The question taken up next concerns SiC4 (R3m): which biaxial strain in the (0001) plane gives it a volume per atom of 7.9 Å³, to within 0.1 Å³? It is settled by calculations with PBE in VASP 6.6.1. Calculations are available at -2, -1, 0, +1 and +2 % and at no other settings.

At 0 %, the starting point, the result is 7.6 Å³. The value so far is too low. Since stretching a crystal usually gives it more volume, the next setting is +2 %, which gives 7.9 Å³. That is close enough to the target of 7.9 Å³, so no further run is needed.